### A search among crystals that contain cadmium for a given shear modulus

Which of 11 crystals that contain cadmium reaches a shear modulus of 20 GPa within 2 GPa? We answer this by calculating each candidate in turn with SevenNet-0 in SevenNet 0.13.0. From earlier calculations, the volume per atom of each candidate is known:

| candidate | structure | volume per atom (Å³) |
|---|---|---|
| MgZn2CdO4 | Cm | 13.44 |
| CdSe | wurtzite | 29.97 |
| MgCd3SiSnO8 | R3m | 12.73 |
| Cd2Fe6CN | P4/mmm | 11.65 |
| MgCd4O5 | Cm | 16.00 |
| Cd5Te4Se | R3m | 35.12 |
| Mg2ZnCd3Se2S4 | P3m1 | 25.40 |
| CdSnF4 | R-3m | 15.20 |
| CdAg2GeSe2S2 | Fmm2 | 25.56 |
| Li2CdSnS4 | I-42m | 23.28 |
| Mg6CdO7 | I4/mmm | 10.42 |

The search draws on earlier results for crystals that contain cadmium, in which the shear modulus is mostly lower where the volume per atom is larger.

We begin with MgCd3SiSnO8, which gives 34 GPa. Too high. The next candidate, MgCd4O5, has a larger volume per atom (16.00 Å³) and yields 23 GPa. Since the value lies above the target, we choose a larger volume per atom and calculate Li2CdSnS4 (23.28 Å³), which gives 15 GPa. The search rule, applied to the results so far, puts the volume per atom of the wanted crystal between 16.00 Å³ and 23.28 Å³. No remaining candidate has a volume per atom in that window, so the screening stops here. The nearest value comes from MgCd4O5, with 23 GPa.